The uniaxial strain along z at which Ta (bcc) attains a specified volume per atom

The volume per atom of Ta (bcc) is to be brought to 17.82 Å³, within 0.03 Å³, by adjusting the uniaxial strain along z. All runs use r2SCAN in the unnamed plane-wave code. The runs were restricted to -3, -2.5, -2, -1.5, -1, -0.5 and 0 %, and no other settings can be evaluated.

The search begins at -2 %, which gives 17.71 Å³. At this stage the result is too low. It is known that stretching a crystal usually gives it more volume. The search therefore moves to -0.5 %, where the value is 17.98 Å³.

From the last two runs, a linear estimate puts the target at approximately -1.39 %. The nearest setting that can be used is -1.5 %, which gives 17.80 Å³. The target is thereby reached within the tolerance, which ends the search after a total of three runs.